At which biaxial strain in the (0001) plane does the band gap of LaLuAl2O6 (R32) come to 4.93 eV, within 0.01 eV? Calculations with PBEsol in ABINIT answer this. Keep in mind that calculations are possible at -1.2, 0, +1.2 and +2.4 % only.

At 0 %, the first run gives 4.89 eV. With the result below the target and only one run done, the direction is unclear. A run at -1.2 % gives 4.93 eV. That is close enough to 4.93 eV to lie within the tolerance, so the search stops after two runs.